# Searching crystals of four elements for a target maximum zone-centre phonon frequency without LO shift

Among 11 crystals of four elements, which reaches a maximum zone-centre phonon frequency without LO shift of 388.28 cm⁻¹ to within 10.00 cm⁻¹? Calculations with GPAW at the PBE level, one crystal at a time, decide it. From earlier calculations, the candidates have the following mean nearest-neighbour distances:

```
candidate,mean nearest-neighbour distance (Å)
Ca3Ag3AsP2 (P-6),2.7846
HfTiPb2O6 (Pmm2),2.0540
CdHgTeSe (P3m1),2.7512
AlGaSbP (Pmm2),2.4940
Cs2LiLuCl6 (Fm-3m),2.8343
AlInSbAs (Pmm2),2.6127
HfNbCN (P4/mmm),2.2514
WMoSiC (Pmm2),2.2910
Al4SbAs2P (Pm),2.4679
InTlAsP (Pmm2),2.6304
Li2TaNbS6 (R3),2.3755
```

Earlier results for crystals of four elements show that those with a larger mean nearest-neighbour distance mostly have a lower maximum zone-centre phonon frequency without LO shift, which guides the choice.

The search begins with HfNbCN, at 586.51 cm⁻¹. Since the value is too high, we pick AlInSbAs with its larger mean nearest-neighbour distance (2.6127 Å) and obtain 316.85 cm⁻¹. From a straight line through the last two points, the mean nearest-neighbour distance should be near 2.5170 Å. We choose AlGaSbP, with 2.4940 Å, and obtain 381.52 cm⁻¹. That is within tolerance. This crystal is the one looked for, and the search ends.